Using PBEsol in SIESTA, we look for the biaxial strain in the (111) plane that brings the density of AlRu (CsCl type) to 8.10 g/cm³, with a tolerance of 0.01 g/cm³. The available settings are limited to -2.25, -1.5, -0.75 and 0 %.

At -2.25 %, the first calculation yields 8.26 g/cm³.

Our current value is too high, and stretching a crystal usually lowers its density. The search therefore moves to -0.75 %, which gives 8.10 g/cm³.

This lies within the tolerance around the target of 8.10 g/cm³, and the search stops after two runs.